The question here is which strain along [11-20] under uniaxial stress brings the density of NaLiTa2O6 (R3) to 7.106 g/cm³, within 0.009 g/cm³. I ran PBE in VASP to find it. The available runs cover -4.5, -3, -1.5 and 0 % and nothing in between.

At 0 % the result is 6.931 g/cm³. At this point the value was too low, and it is known that stretching a crystal usually lowers its density. Following that, I tried -1.5 %, which gave 6.994 g/cm³.

By a linear estimate from the last two runs, the target lies near -4.2 %. I run the closest available setting, -4.5 %, and get 7.107 g/cm³. This lies close enough to the target of 7.106 g/cm³, and I stopped after three runs.

For reference, here are all the runs from this entry, in the order they were made.

```
strain (%)	density (g/cm³)
0	6.931
-1.5	6.994
-4.5	7.107
```